Finding the pressure that gives MnBi (NiAs type) a chosen lattice parameter c

My aim was to find the pressure for which the lattice parameter c of MnBi (NiAs type) comes to 5.6193 Å with an accuracy of 0.0080 Å. I did this with PBEsol in SIESTA. I could only run the calculations at 0, 1.5, 3, 4.5 and 6 GPa.

At 0 GPa, where I began, the value came out as 5.7002 Å.

Because pressure usually shortens the lattice parameters, and my value was too high, I tried 3 GPa next and obtained 5.6218 Å. The result is within the tolerance, which ended the search after two runs.